N12 calculations in VASP 6.6.1 are run on 8 crystals of three elements, one at a time, until one shows a maximum atomic spin moment of 2.771 μB within 0.100 μB. The calculations start from structures that had already been relaxed with PBEsol.

Earlier calculations give the density of states near the Fermi level of each candidate:

<table>
<tr><th>candidate</th><th>structure</th><th>DOS within 0.2 eV of the Fermi level (states/eV per atom)</th></tr>
<tr><td>Co2PdPt</td><td>Pmmm</td><td>1.18</td></tr>
<tr><td>Ni3Ag4Rh</td><td>R3m</td><td>1.11</td></tr>
<tr><td>Ni3Ag4Ir</td><td>R3m</td><td>1.04</td></tr>
<tr><td>Fe2PdPt</td><td>Pmmm</td><td>0.64</td></tr>
<tr><td>MnGaNi2</td><td>I4/mmm</td><td>0.57</td></tr>
<tr><td>CoNi3Ag4</td><td>R3m</td><td>1.02</td></tr>
<tr><td>Mn2PdPt</td><td>Pmmm</td><td>0.61</td></tr>
<tr><td>Ni3Ag4Mo</td><td>R3m</td><td>0.93</td></tr>
</table>

Earlier results for crystals of three elements show that those with a higher density of states near the Fermi level mostly have a smaller maximum atomic spin moment. This guides the choice.

The search starts with MnGaNi2, which yields 3.130 μB. The value is too high. Moving to a higher density of states near the Fermi level, we take Fe2PdPt, whose density of states near the Fermi level is 0.64 states/eV per atom, and obtain 2.770 μB. This is the crystal the search was looking for. It took two runs.